Crystals of space group R3 that contain platinum: search for a given bulk modulus

Among 11 crystals of space group R3 that contain platinum, we looked for a bulk modulus of 158 GPa to within 4 GPa, calculating one candidate at a time with PET-OMat-S in UPET 0.3.1.

Values of formation energy for all candidates were available from earlier calculations:

| candidate | formation energy (eV/atom) |
|---|---|
| Fe3PdPt3 | -0.138 |
| Pt4Bi5P3 | -0.255 |
| Al4CuPt3 | -0.865 |
| Co3PtSi3Ge | -0.428 |
| Pt4Bi3Sb5 | -0.348 |
| Al4Pt3Ir | -0.988 |
| Al4Ni3Pt | -0.740 |
| CrPt3Si4 | -0.408 |
| Al4Pt3Rh | -1.033 |
| Pt4Bi7Sb | -0.223 |
| Pt4BiSb7 | -0.416 |

Earlier results had shown that, for crystals of space group R3 that contain platinum, the formation energy and bulk modulus mostly move in opposite directions, a higher formation energy going with a lower bulk modulus. This informed the choice. The first candidate was Al4CuPt3, and its bulk modulus came out as 166 GPa. Too high. The next candidate, Al4Ni3Pt, had a higher formation energy of -0.740 eV/atom and came out at 160 GPa. That matched the target of 158 GPa, and no further crystals were checked.